Which of 13 films with (100) faces has an ionisation energy of 7.736 eV (tolerance 0.200 eV)? Candidates are evaluated sequentially with PBE in Quantum ESPRESSO.

The mean nearest-neighbour distance of the candidates, known from previous calculations, is listed below.

\begin{tabular}{lrrr}
\hline
candidate & crystal structure & film & mean nearest-neighbour distance (Å) \\
\hline
K4I2O(100) & I4/mmm & 13.4 Å & 2.901 \\
Rb2S3(100) & Cmc2\_1 & 15.1 Å & 2.580 \\
YTaO4(100) & P2\_1 & 5.2 Å & 1.980 \\
ZnSiO3(100) & C2/m & 17.8 Å & 1.810 \\
LaSbSe2O(100) & P4/nmm & 8.1 Å & 2.483 \\
Zn2CdS3(100) & I-4m2 & 3.9 Å & 2.306 \\
Cs2S3(100) & Cmc2\_1 & 7.8 Å & 2.617 \\
BaSrZr2O6(100) & I-42m & 5.9 Å & 2.119 \\
HfSnO4(100) & P-42\_1m & 4.8 Å & 1.990 \\
RbCuTe(100) & P4/nmm & 11.8 Å & 2.885 \\
AlGa4P5(100) & Imm2 & 5.8 Å & 2.359 \\
GeO2(100) & rutile & 6.7 Å & 1.864 \\
Zn5TeSe2S2(100) & I-4m2 & 6.1 Å & 2.398 \\
\hline
\end{tabular}

Earlier results for films with (100) faces show that a larger mean nearest-neighbour distance mostly accompanies a lower ionisation energy. This trend guides the choice of candidates.

Starting with Zn2CdS3(100), the ionisation energy is 5.955 eV. The last value lies below the target. Moving to a smaller mean nearest-neighbour distance, GeO2(100) (1.864 Å) is calculated, and 8.443 eV is obtained. Assuming a straight line through the last two results, the target lies at a mean nearest-neighbour distance of about 1.990 Å. HfSnO4(100) (1.990 Å) is closest and yields 7.774 eV. The crystal therefore matches the target of 7.736 eV within tolerance, after three runs.